### LiAuO (Fddd): adjusting the pressure to reach a set lattice parameter a

Problem: at which pressure does the lattice parameter a of LiAuO (Fddd) reach 7.632 Å, within 0.005 Å? We answer this with r2SCAN calculations in the unnamed code. Calculations are available only at the following settings: 0, 5, 10, 15 and 20 GPa.

At 0 GPa, the first result is 7.559 Å.

Since the opening run sat at an end of the available settings and fell short of the target, the search can move in one direction only. The next candidate is 5 GPa, which yields 7.583 Å.

A straight line through the last two runs reaches the target at about 15.2 GPa. The nearest available setting is 15 GPa, which gives 7.633 Å.

We have reached the target of 7.632 Å within the tolerance, so we stop.

For reference, all runs from this exercise are collected here in the order they were carried out.

| pressure (GPa) | a (Å) |
|---|---|
| 0 | 7.559 |
| 5 | 7.583 |
| 15 | 7.633 |